The task is to find a formation energy of −0.6932 eV/atom, within 0.1000 eV/atom, among 15 crystals that contain titanium. Candidates are calculated one at a time using PBEsol in VASP 6.6.1. Earlier calculations already provide the volume per atom for every candidate, listed here.

```
candidate   structure  volume per atom (Å³)
La2ScTiO6       Fm-3m                12.486
TiCdBi2           R3m                28.055
Ti2In        P6_3/mmc                17.878
ZrTi2TaO8        Cmm2                11.354
Ti3VC2N2           Cm                 9.339
Ca3ZrTi2O9      P-3m1                12.258
TiWO4          Pmn2_1                10.756
CdTiO3         I4/mcm                11.025
ZrTi2N3          Immm                10.215
TiTaNb2Co8        R3m                12.054
Ti3VN4          Pm-3m                 9.104
TiTlNi          P-62m                15.911
TiPt6Si2        P-62m                14.791
Ti3Nb2Al11       P4mm                15.630
Y4HfTi3O14       R-3m                11.840
```

Candidates are chosen using a trend seen in earlier results for crystals that contain titanium. Those with a larger volume per atom mostly show a higher formation energy.

We begin with Ti3VC2N2, which gives −1.3188 eV/atom.

The value is short of the target, so we pick Y4HfTi3O14, whose volume per atom is larger at 11.840 Å³. The calculation gives −3.5201 eV/atom.

Against the rule of thumb, Y4HfTi3O14 took the value further from the target. The volume per atom alone does not decide the outcome, and we go on. Since the value is below the target, we turn to TiTlNi, with a larger volume per atom of 15.911 Å³. It returns −0.0929 eV/atom.

The straight line through the last two results reaches the target at a volume per atom of about 15.198 Å³. Next is TiPt6Si2, whose volume per atom of 14.791 Å³ is nearest, and the result is −0.6241 eV/atom.

With this, the crystal that was looked for is found.